Our aim was to locate the share of Cd replaced by Zn at which CdO (zinc blende) has a mean nearest-neighbour distance of 2.10 Å, allowing a deviation of 0.01 Å, and we did this through a series of PBE calculations in VASP 6.6.1. The calculations could only be carried out at 0, 25, 50, 75 and 100 %, so the answer has to be read from these settings.

Our starting point was 0 %, where the calculation gave 2.23 Å. Since the first result was too high and had come from a setting at the edge of the range, every remaining candidate lay on a single side of it. The search moved to 50 %, and this run gave 2.07 Å. The runs at 0 % and 50 % enclose the target, and a run at 25 %, between the two, gave 2.10 Å. That is close enough to the target of 2.10 Å, and no further runs were needed.